Using PET-MAD-S 1.6 in UPET 0.3.1, we looked for the biaxial strain in the (100) plane at which the density of TiO2 (P4_2/mnm) comes to 4.361 g/cm³, allowing a deviation of 0.010 g/cm³. The available runs are restricted to -3, -1.5, 0, +1.5 and +3 %, and intermediate settings were not computed.

A first calculation at -1.5 % yields 4.301 g/cm³.
It is known that stretching a crystal usually lowers its density. As the value so far is too low, the search turned to -3 %, where the result was 4.364 g/cm³.
That is close enough to the target, 4.361 g/cm³, and the search stops here after two runs.